## Selection of a crystal by electron affinity from films with (11-20) faces

This search looked for a crystal among 15 films with (11-20) faces whose electron affinity came to 1.93 eV within 0.10 eV, calculating each candidate in turn with PBEsol in SIESTA. Structural relaxation had been carried out earlier with a different method, r2SCAN. Before the search, the band gap of each candidate was known from earlier calculations. The values were these.

| candidate | crystal structure | film | band gap (eV) |
|---|---|---|---|
| Al4Sb3As(11-20) | R3m | 10.7 Å | 0.57 |
| Tl3AsSe3(11-20) | R3m | 14.7 Å | 1.06 |
| Si2Ge3Sn(11-20) | P3m1 | 4.1 Å, H-capped | 2.09 |
| KMgNiIO6(11-20) | P312 | 10.4 Å | 0.34 |
| ScGaN2(11-20) | P3m1 | 6.7 Å | 2.07 |
| MgPbSeS(11-20) | P-6m2 | 5.9 Å | 0.60 |
| LuZnCuAs2(11-20) | P3m1 | 8.1 Å | 0.62 |
| SiC(11-20) | wurtzite | 6.2 Å, H-capped | 3.30 |
| ZnSe(11-20) | wurtzite | 6.1 Å | 2.62 |
| NaBiO3(11-20) | R-3 | 8.4 Å | 0.85 |
| ScInO3(11-20) | P3m1 | 8.4 Å | 2.10 |
| Sn3TeSeS(11-20) | P3m1 | 6.4 Å | 0.57 |
| NaS(11-20) | P6_3/mmc | 8.9 Å | 1.38 |
| AlInSbP(11-20) | R3m | 6.4 Å | 0.42 |
| In3AsP2(11-20) | P3m1 | 8.4 Å | 1.26 |

Earlier results for films with (11-20) faces had shown that those with a larger band gap mostly had a smaller electron affinity. This guided the choice of candidates.

1. The first candidate, ScGaN2(11-20), gave an electron affinity of 2.20 eV.
2. A result that high called for a larger band gap. The next candidate, ScInO3(11-20), with a band gap of 2.10 eV, gave 3.71 eV.
3. Contrary to the rule of thumb, ScInO3(11-20) gave a result further from the target. The band gap evidently did not decide everything, and the search continued. A result that high called for a larger band gap. The next candidate, SiC(11-20), with a band gap of 3.30 eV, gave 1.97 eV.

The result matched the target of 1.93 eV within the tolerance, so this crystal was the one sought.